To identify which of 10 crystals of three elements has an effective hole mass of 0.313 mₑ, within 0.040 mₑ, candidates are calculated singly with r2SCAN in VASP.

Values of band gap for all candidates are available from previous calculations:

| candidate | band gap (eV) |
|---|---|
| AlGa3P4 (P3m1) | 1.754 |
| MgGeSb2 (Pna2_1) | 0.636 |
| Ga4AsP3 (I-42m) | 1.701 |
| BaGe6N8 (Imm2) | 3.418 |
| AlBN2 (Pca2_1) | 5.289 |
| HgPb3Te4 (R3m) | 0.696 |
| Al3GaO6 (Cm) | 4.524 |
| MgZnS2 (Cm) | 3.444 |
| K3NaH4 (Pmmm) | 3.341 |
| GaInP2 (Pmn2_1) | 1.459 |

The choice of candidates follows a trend seen in earlier results for crystals of three elements, where a larger band gap mostly goes with a larger effective hole mass.

The search starts with AlBN2, which gives 0.636 mₑ. The result is too high. The next candidate, MgZnS2, has a smaller band gap (3.444 eV) and gives 0.617 mₑ. This is above the target, so the next candidate has a smaller band gap: BaGe6N8, with a band gap of 3.418 eV. It gives 1.296 mₑ. For BaGe6N8, the result departed from the target, in contrast to the expected trend. This shows that the band gap alone does not decide the result. The search continues. Since the value exceeds the target, a crystal with a smaller band gap is chosen next. This is AlGa3P4, at 1.754 eV, which gives 0.311 mₑ. The result agrees with the target of 0.313 mₑ within the tolerance. The search ends with this crystal.